Calculations with SevenNet-0 in SevenNet were used to establish at which biaxial strain in the (110) plane the density of Ba2ZrSnO6 (P4/mmm) comes to 6.52 g/cm³, with a tolerance of 0.02 g/cm³. Of all conceivable settings, runs are possible only at -2.4, -1.2, 0, +1.2 and +2.4 %.

The first setting tested was 0 %, giving 6.41 g/cm³. It is known that stretching a crystal usually lowers its density. Because the current value is too low, -1.2 % was chosen next, and it yielded 6.52 g/cm³. The target of 6.52 g/cm³ is thereby met within the tolerance, and the search was stopped.